# GeO2 (rutile): finding the pressure that gives the wanted lattice parameter c

We want the lattice parameter c of GeO2 (rutile) to be 2.9148 Å, give or take 0.0020 Å. The setting we change is the pressure. Each run is a PBE+D3 calculation in SIESTA. Only a fixed set of settings can be run: 0, 5, 10 and 15 GPa.

At 15 GPa, the first run gives 2.9052 Å. With the value too low, we look to what we know: pressure usually shortens the lattice parameters. This points to 10 GPa, which gives 2.9157 Å. That falls within the tolerance. We are done after two runs.